### Search over share of Se replaced by Te for a target density in PdBiSe (P2_13)

Using PET-MAD-S 1.6 in UPET, we searched for the share of Se replaced by Te that brings the density of PdBiSe (P2_13) to 9.476 g/cm³, with a tolerance of 0.008 g/cm³. The calculations could only be carried out at 0, 25, 50, 75 and 100 %, so the answer has to be read from these settings.

The first run, at 25 %, gave 9.514 g/cm³. Since the value was above the target and one run alone gave no indication of direction, we tried 50 % next and obtained 9.554 g/cm³. A straight line through the last two runs reaches the target at about 1 %. The nearest available setting is 0 %, and the run there gave 9.480 g/cm³. The result matches the target of 9.476 g/cm³ within the tolerance, and with three runs made the search was finished.